# Finding the biaxial strain in the (001) plane at which Ga2AsP (P-4m2) reaches a target band gap

The task is to find the biaxial strain in the (001) plane at which Ga2AsP (P-4m2) has a band gap of 1.427 eV, to within 0.030 eV. Calculations with r2SCAN+D3(BJ), performed in GPAW 26.7.0, provide the answer. Calculations can be carried out only at the following settings: -4.5, -3, -1.5 and 0 %.

The run at 0 % serves as a starting point and gives 1.598 eV.

An initial value above the target, obtained at the limit of the range, left settings on only one side to try. Next was -3 %: 1.260 eV.

From the last two runs, a linear estimate gives about -1.5 %. The next run is made at -1.5 %, the setting closest to it, with the result 1.433 eV.

This result lies within the tolerance of the target, and the search ends here.